Using SIESTA with WC, the effective electron mass is calculated for one candidate at a time, to find which of 12 crystals of space group R-3m has a value of 0.371 mₑ, within 0.030 mₑ. The band gap of each candidate is already known from earlier calculations and is listed in the table below.

| candidate | band gap (eV) |
|---|---|
| K4LiF5 | 6.18 |
| K2LiLuCl6 | 4.98 |
| CaPbF4 | 4.59 |
| Rb2LiLuCl6 | 5.07 |
| Sc5Ga2N7 | 0.54 |
| KBiO2 | 0.89 |
| Rb4LiF5 | 5.66 |
| AlGa3Ag4O8 | 0.81 |
| Cs2LiLuCl6 | 5.13 |
| Zr3Sn3N8 | 1.66 |
| CuScO2 | 2.29 |
| Ba2ZnB2O6 | 3.73 |

For crystals of space group R-3m, previous calculations suggest that a larger band gap usually goes together with a larger effective electron mass. The search made use of this trend.

The first calculation is for Rb2LiLuCl6 and gives 1.051 mₑ. Since the result is above the target, a crystal with a smaller band gap is chosen next. This is AlGa3Ag4O8, whose band gap is 0.81 eV, and it gives 0.342 mₑ. This is within the tolerance of the target, so this crystal is the one that was looked for.